### Finding the thickness of a film with (100) faces that gives CaMnSi (P4/nmm) a wanted work function

Question: at what thickness of a film with (100) faces is the work function of CaMnSi (P4/nmm) equal to 2.8 eV, within 0.1 eV? Method: PBEsol calculations with GPAW. Only the settings 3.9, 5.8, 7.8 and 9.7 Å are available for runs.

The first run, at 7.8 Å, gives 3.3 eV. That is too high, and one run does not show which way to go, so we try 5.8 Å. It gives 3.2 eV. The result moved toward the target but did not reach it. Going further, to 3.9 Å, gives 2.8 eV. This meets the target within the tolerance, and the search ends.

Here are all the runs from this text, in the order they were carried out.

```
thickness (Å)  work function (eV)
7.8                           3.3
5.8                           3.2
3.9                           2.8
```